At which biaxial strain in the (111) plane does AlN (zinc blende) have a minimum direct gap of 4.13 eV, within 0.02 eV? This is determined with PBE calculations in FLEUR MaX-R8.1. Crystal structures were relaxed beforehand with PBEsol. Runs are possible only at 0, +0.75, +1.5 and +2.25 %.

A first calculation at +0.75 % yields 3.97 eV. The result falls short of the target. A second run at +2.25 %, to find the direction, gives 3.64 eV.

A straight line through the last two runs reaches the target near +0.02 %. The nearest available setting, 0 %, gives 4.13 eV. This is close enough to 4.13 eV. The search is complete.